This search targets a strain normal to the plane of 2.15 %, within 0.20 %, for Si4Sn (I-4m2), varying the biaxial strain in the (001) plane. All runs use GFN1-xTB in tblite. Calculations are available only at the following settings: -2, -1, +1 and +2 %.

A first calculation at +2 % gives -2.14 %. It is known that a crystal that is stretched in a plane usually gets thinner across it. As the value was too low, the search moved to -1 %, and the result was 1.08 %. From a straight line through the two latest runs, the target lies at about -2.0 %. The nearest setting available is -2 %. It gives 2.16 %. This is within the tolerance, and the search was stopped after three runs.